For a set of 11 crystals of three elements, the task is to find one with a band gap of 2.544 eV, within 0.200 eV. Candidates are calculated one by one with HSE06 in VASP. Before these calculations, the structures were relaxed with a different method, PBEsol. Each candidate's mean atomic mass is known in advance and is given in the following table.

```
candidate              mean atomic mass (u)
CaAuBi (half-Heusler)                   149
Cs2WI6 (Fm-3m)                          135
AlGaO3 (R-3c)                            29
Sn3Se2S2 (P-1)                           83
RbLaS2 (R-3m)                            72
Pb2SeS (P4/nmm)                         131
Cu2BrCl (P3m1)                           61
AlCuS2 (P6_3/mmc)                        39
Cd6TeS5 (P31m)                           80
HfTi3O8 (Cm)                             38
Li4ZrO4 (Cmcm)                           20
```

The choice was guided by earlier results for crystals of three elements, among which those with a higher mean atomic mass mostly have a smaller band gap.

1. For the first candidate, CaAuBi, the result is 0.000 eV.
2. The value lies below the target. The next candidate, Sn3Se2S2, has a lower mean atomic mass of 83 u and gives 0.000 eV.
3. This is too low, so a crystal with a lower mean atomic mass is next: AlGaO3, whose mean atomic mass is 29 u. It gives 4.831 eV.
4. A straight line through the last two results suggests a mean atomic mass near 55 u. Of those remaining, Cu2BrCl (61 u) is closest, and it gives 2.301 eV.
5. Since the value is too low, the next candidate is AlCuS2, with a lower mean atomic mass of 39 u. Its result is 2.417 eV.

The search stopped here, since this crystal gives the required value within the tolerance.